## Screening crystals of three elements for a given effective hole mass

We now ask which of 9 crystals of three elements has an effective hole mass of 0.58 mₑ, within 0.07 mₑ. The effective hole mass is calculated with LDA in VASP, one candidate at a time. The crystal structures used here had been relaxed beforehand with PBE+D3(BJ). From earlier calculations, the band gap of each candidate is already known. The values are listed below.

| candidate | structure | band gap (eV) |
|---|---|---|
| In2SeS | P-3m1 | 0.342 |
| ZrHf2S6 | P-3m1 | 0.612 |
| Sb2Br3Cl3 | Pm | 2.789 |
| MoTeSe | R3m | 0.528 |
| WMo3S8 | Pmm2 | 0.712 |
| Hf3SeS5 | P31m | 0.581 |
| Mo2SeS3 | P-3m1 | 0.486 |
| In2SeS | P-6m2 | 0.333 |
| AlAgCl4 | C2/m | 2.691 |

Earlier results for crystals of three elements show that those with a larger band gap mostly have a larger effective hole mass. We use this to guide the choice of candidates.

The first candidate is In2SeS (P-6m2), and its effective hole mass comes out as 0.12 mₑ.

We are below the target, and a crystal with a larger band gap comes next: WMo3S8, at 0.712 eV. Its result is 0.70 mₑ.

A linear estimate gives a band gap of about 0.634 eV. Among the remaining candidates, ZrHf2S6 comes closest at 0.612 eV. It gives 0.61 mₑ.

That matches the target of 0.58 mₑ, so this is the crystal we wanted, and the search is complete after three runs.